The aim here is to find the biaxial strain in the (001) plane at which TiSiGe (C2/c) attains a density of 5.481 g/cm³, to within 0.010 g/cm³. The answer comes from calculations with PET-MAD-S 1.6, run in UPET 0.3.1. Within this study, a crystal can be computed at -1.6, -0.8, 0, +0.8 and +1.6 % only.

The search begins at 0 %, where the result is 5.548 g/cm³. It is well established that stretching a crystal usually lowers its density. As the current result was too high, the setting +1.6 % was the sensible next choice, and it returned 5.412 g/cm³.

The two latest results, joined by a straight line, suggest about +0.79 %. At +0.8 %, the closest available value, the calculation gives 5.479 g/cm³. With this result inside the tolerance, the search is complete after three runs.